## Screening crystals that contain tungsten by minimum direct gap

The task is to find, among 13 crystals that contain tungsten, one with a minimum direct gap of 1.487 eV ± 0.020 eV. Candidates are calculated one by one with PBEsol in GPAW. All calculations start from structures relaxed with rev-vdW-DF2.

The mean atomic mass of each candidate is already known:

\begin{tabular}{lr}
\hline
candidate & mean atomic mass (u) \\
\hline
WMoS4 (P-6m2) & 68.0 \\
W3MoTe2Se6 (P-6m2) & 114.7 \\
WTeSe (P-6m2) & 130.1 \\
WMoSe4 (P-3m1) & 99.3 \\
WMoTe4 (Pmma) & 131.7 \\
WMoTe2Se2 (Pm) & 115.5 \\
W3MoTe2Se6 (Pm) & 114.7 \\
WMo3Te2Se6 (P3m1) & 100.1 \\
W4Te7Se (P3m1) & 142.3 \\
WMoSe3S (P3m1) & 91.5 \\
W2Te3Se (P3m1) & 138.2 \\
WTeS (Pm) & 114.5 \\
WMoTe3Se (C2/m) & 123.6 \\
\hline
\end{tabular}

Earlier results for crystals that contain tungsten show that a higher mean atomic mass mostly goes with a smaller minimum direct gap. This guides the choice among the candidates.

W3MoTe2Se6 (P-6m2) goes first and gives 0.591 eV.

The value is too low. So the next pick is WMoS4, whose mean atomic mass is lower, at 68.0 u. It gives 1.493 eV.

This crystal meets the target of 1.487 eV. The search stops here.